Using VASP 6.6.1 with PBEsol, we locate the strain along [0001] under uniaxial stress at which ScIn3O6 (R3) reaches a volume per atom of 12.420 Å³ to within 0.010 Å³. The available settings are limited to -3, -2, -1 and 0 %.

A first run at 0 % gives a value of 12.498 Å³. The current value is too high. Since stretching a crystal usually gives it more volume, the next run uses −2 % and gives 12.382 Å³.

From a straight line through the two most recent runs, the target lies at roughly −1.3 %. At −1 %, the closest available setting, we find 12.441 Å³. The target of 12.420 Å³ falls between the results of the adjacent settings −2 % and −1 %. Both miss the tolerance, so the search finds no suitable setting. The best of the two is −1 %, which gives 12.441 Å³, and a straight line between the results meets the target at about −1.4 %.